Aim: find the biaxial strain in the (001) plane at which the density of BaZr2PbO6 (Pmm2) reaches 6.80 g/cm³, within 0.01 g/cm³. Calculations with MACE-MPA-0 in MACE answer this. The choice of setting is limited to -3, -2, -1 and 0 %.

First run at -2 %. Result: 6.85 g/cm³. Result so far: too high. From physics, stretching a crystal usually lowers its density. The search therefore continues with -1 %, which gives 6.81 g/cm³. This is within the tolerance. The search ends.